# Adjusting the mean nearest-neighbour distance of CdF2 (fluorite) by varying the pressure

Target: a mean nearest-neighbour distance of 2.267 Å for CdF2 (fluorite), within 0.003 Å, reached by adjusting the pressure. Method: PBEsol, in Quantum ESPRESSO 7.5. We can perform runs at 0, 4, 8 and 12 GPa, but at no other settings.

Run 1 is made at 0 GPa. It gives 2.335 Å. So far the result is too high. It is known that pressure usually brings the atoms closer together. The search therefore continues with 8 GPa, and the calculation returns 2.287 Å. A straight line through the last two runs reaches the target at about 11.3 GPa. The nearest available setting is 12 GPa, which gives 2.267 Å. The deviation from the target is now within the tolerance. The search therefore ends after three runs.